# A target maximum atomic spin moment among films that contain iron

The question here is which of 9 films that contain iron has a maximum atomic spin moment of 2.71 μB, within 0.04 μB. The maximum atomic spin moment is calculated with PW91 in GPAW, one candidate at a time. The structures used here are not relaxed with the same method. They were relaxed earlier with PBE. For each candidate, the density of states near the Fermi level from earlier calculations is as follows.

| candidate | crystal structure | film | DOS within 0.2 eV of the Fermi level (states/eV per atom) |
|---|---|---|---|
| Ga2Fe5B3(001) | – | 7 Å, Ga at the surface | 0.7 |
| FeMo2(001) | – | 13 Å, Mo at the surface | 0.9 |
| FeCo(100) | C2/m | 4.2 Å | 1.5 |
| MnFe4(111) | – | 8 Å, Mn at the surface | 1.4 |
| Fe4Ni(111) | – | 8 Å, Ni at the surface | 1.0 |
| Fe4Ag(111) | – | 8 Å, Ag at the surface | 0.9 |
| FeB(001) | – | 7 Å, B at the surface | 0.8 |
| FeReMo(001) | – | 13 Å, Re at the surface | 1.0 |
| KFe2As2(101) | I4/mmm | 3.6 Å | 0.7 |

For films that contain iron, earlier results suggest that a higher density of states near the Fermi level usually comes with a larger maximum atomic spin moment, and the search follows this. For the first candidate, Ga2Fe5B3(001), the maximum atomic spin moment comes out as 1.77 μB. Since the value falls short of the target, Fe4Ni(111) was taken next because of its higher density of states near the Fermi level of 1.0 states/eV per atom. The result is 2.72 μB. This crystal is the one the search was for. It took two runs to find it.